The question is which of 12 crystals of space group I-4m2 has an elastic constant C44 of 26 GPa, within 1 GPa. The elastic constant C44 is calculated with PBEsol in VASP, one candidate at a time.

Here are the mean nearest-neighbour distances of the candidates, taken from calculations done before:

```
candidate,mean nearest-neighbour distance (Å)
KLiZnTe2,2.90
Mg2Zn2CdSe5,2.51
Be2Cd3Se4S,2.42
MgCd4Se5,2.62
In2BSb2As,2.50
MgZn2Te3,2.66
MgCd2Te3,2.80
Zn3Te2S,2.50
ZrHf2TiN4,2.21
AlIn2Sb2As,2.67
MgHg2Te3,2.80
ZrSiO4,1.83
```

For crystals of space group I-4m2, previous results suggest that the mean nearest-neighbour distance and the elastic constant C44 tend to move in opposite directions. So a candidate with a larger mean nearest-neighbour distance is likely to have a lower elastic constant C44.

Starting with MgZn2Te3, the result is 24 GPa. That is too low, so the next candidate should have a smaller mean nearest-neighbour distance: MgCd4Se5, with 2.62 Å. It gives 22 GPa. Contrary to the rule of thumb, MgCd4Se5 ends up further from the target, so other things besides the mean nearest-neighbour distance matter. We are below the target, so I chose Mg2Zn2CdSe5, which has a smaller mean nearest-neighbour distance (2.51 Å). The calculation gives 26 GPa. So this crystal is the one, found after three runs.